**Target mean nearest-neighbour distance for Be3HgSe2S2 (R3m): a scan over thickness of a film with (11-20) faces**

At which thickness of a film with (11-20) faces does Be3HgSe2S2 (R3m) have a mean nearest-neighbour distance of 2.1662 Å, to within 0.0030 Å? We address this with PET-OMAD-S calculations in UPET. The set of possible settings was limited to 3.6, 5.5, 7.3 and 9.1 Å.

The first run, at 3.6 Å, gives 2.1181 Å. Since the first setting lies at one end of the range, a result that is too low leaves only one side open. The search moves to 7.3 Å. This run gives 2.1561 Å. The last change helped but was not enough. The next setting is 9.1 Å, which gives 2.1682 Å. The tolerance is met, and the search stops after three runs.